We want to find the share of Zr replaced by Hf at which BaZrO3 (cubic perovskite) has a density of 7.909 g/cm³, give or take 0.080 g/cm³. To get there we run PBEsol calculations in the unnamed plane-wave code. The list of possible settings is short: 0, 25, 50 and 75 %. Nothing outside that list can be run.

We begin at 50 %, which gives 7.337 g/cm³.

The value is below the target, and one point doesn't show us the direction. A second run at 75 % gives 7.870 g/cm³.

That is within the tolerance of the target, so the search ends here.